The question for this part of the work was at what strain along [001] under uniaxial stress the effective hole mass of Li3PO4 (Pmn2_1) comes to 3.28 mₑ, within 0.01 mₑ. We answered it with rSCAN calculations in GPAW 26.7.0. The geometries entering these calculations come from an earlier relaxation with PBE. The calculations could only be carried out at 0, +0.8, +1.6 and +2.4 %, so the answer has to be read from these settings.

At +2.4 %, the first calculation returned 3.42 mₑ.
After the first run, made at an extreme of the range, came out too high, the direction of the search was fixed, and the following run at +1.6 % produced 3.35 mₑ.
The last two runs, joined by a straight line, point to about +0.80 %. At +0.8 %, the nearest setting we could use, the calculation gave 3.28 mₑ.
This lies within the tolerance, so the search ended here after three runs.